Screening crystals that contain niobium for a chosen volume per atom

Question: which of the 9 crystals that contain niobium has a volume per atom of 10.12 Å³, within 0.30 Å³? I calculate the volume per atom with MACE-MPA-0 in MACE 0.3.16, one candidate at a time.

I already have the mean atomic mass for each of them:

```
candidate   structure  mean atomic mass (u)
ZrNb3            P2/m                  92.5
Nb2V2CN3         Imm2                  42.7
Nb2PbO6            R3                  54.3
NbGeC2           P3m1                  47.4
NbWMoC3          P3m1                  68.1
TaNb             Cmmm                 136.9
Hf2TiNbSe8       Cmm2                  94.1
TiTa2NbO8         P-1                  52.6
Sr3Hf2NbO9     P4/mmm                  57.1
```

My choice follows earlier results for crystals that contain niobium, in which a higher mean atomic mass mostly came with a larger volume per atom.

First candidate: Nb2PbO6. Its volume per atom comes out as 14.54 Å³.

Since the value is too high, I pick Nb2V2CN3, whose mean atomic mass is lower at 42.7 u. Result: 10.11 Å³.

This is the crystal sought. Search finished after two runs.